At what pressure does the lattice parameter a of Ni3Sn2S2 (R-3m) come to 5.43 Å, within 0.02 Å? The runs below, done with PBEsol in VASP, answer this. Keep in mind that we can run it at 0, 5, 10, 15 and 20 GPa, and at no other setting.

The first run, at 5 GPa, gave 5.31 Å.

Up to now the value is too low. It is known that pressure usually shortens the lattice parameters. Following that, the search moves on to 0 GPa, where the result is 5.42 Å.

That meets the target within the tolerance, so there was no need to go further. In all, the search used two runs.